The aim is to establish the number of layers for which the ionisation energy of PtS2 (CdI2 type) lies within 0.040 eV of 5.275 eV. To this end, runs at several settings were made with PBE+D3(BJ) in GPAW 26.7.0. Calculations can be performed only at the following settings: 1, 2, 3 and 4 layers.

Starting at 1 layer, one obtains 6.365 eV. The first run used a setting at one end of the available range, and its result was too high. Only settings on one side therefore remain, and the next run uses 2 layers, which gives 5.516 eV. The direction was right, the distance too small. A run at 4 layers, beyond the last setting, gives 5.302 eV. This result agrees with the target of 5.275 eV within the tolerance, and the search ends after three runs.